The question is at which biaxial strain in its plane the minimum direct gap of InBiSe3 (single layer) reaches 2.025 eV, within 0.010 eV. I answered it with HSE06 calculations in VASP. All geometries come from an earlier relaxation with PBEsol. Runs are restricted to the following settings: 0, +0.75, +1.5 and +3 %.

At +3 %, the first calculation gives 1.918 eV. The first result, taken at the outermost setting, was under the target. The search can only move one way from there, so +1.5 % followed, giving 2.030 eV. The value is acceptably close to 2.025 eV, so no further runs are needed. The runs, interpolated, place exactly 2.025 eV at around +1.567 %.